### Required biaxial strain in the (001) plane for a target volume per atom in AlInAs2 (P-4m2)

We need the biaxial strain in the (001) plane that brings the volume per atom of AlInAs2 (P-4m2) to 25.550 Å³, within 0.030 Å³. Runs are made with PBEsol in Quantum ESPRESSO. The run grid is fixed at -1, 0, +1 and +2 %. Points between these settings cannot be run.

We begin at 0 % and get 25.333 Å³. It is known that stretching a crystal usually gives it more volume. The value is too low, so +2 % is the next setting. It gives 25.767 Å³.

A linear estimate puts the target near +1.0 %. The run at +1 %, the nearest available, gives 25.557 Å³. That meets the target of 25.550 Å³ within the tolerance. No further runs are needed.